Looking for a target Debye temperature among crystals that contain carbon

Take 11 crystals that contain carbon. We're looking for a Debye temperature of 417 K, to within 10 K. We compute one candidate at a time, with PET-MAD-S 1.6 in UPET.

First, the volume per atom of each candidate. These come from earlier calculations.

\begin{tabular}{lrr}
\hline
candidate & structure & volume per atom (Å³) \\
\hline
Li4GeCS6 & Cm & 20.0 \\
AlRuWC & P-6m2 & 12.2 \\
Ta3V2C5 & C2/m & 10.3 \\
Ta2C & P-31m & 13.7 \\
Zr5C2N3 & R-3m & 12.5 \\
Ti3Al2Mo3C4 & P-3m1 & 12.4 \\
Ti2NbCN2 & I4/mmm & 10.2 \\
Hf6CN5 & P-3m1 & 11.8 \\
Nb6C2N & P312 & 14.0 \\
ZrTa2SiC4 & P3m1 & 13.7 \\
Hf4Ta2NbC7 & C2/m & 11.8 \\
\hline
\end{tabular}

For crystals that contain carbon, a larger volume per atom mostly goes with a lower Debye temperature. That is what earlier results show. So it guides our choice.

For Zr5C2N3, the Debye temperature is 666 K. That's our starting point.

Above target. Next is Li4GeCS6, whose volume per atom is larger, at 20.0 Å³. We get 284 K.

That's below the target. We go for a smaller volume per atom: Ta2C, with 13.7 Å³. Result: 420 K.

That is close enough to 417 K. We are done after three runs.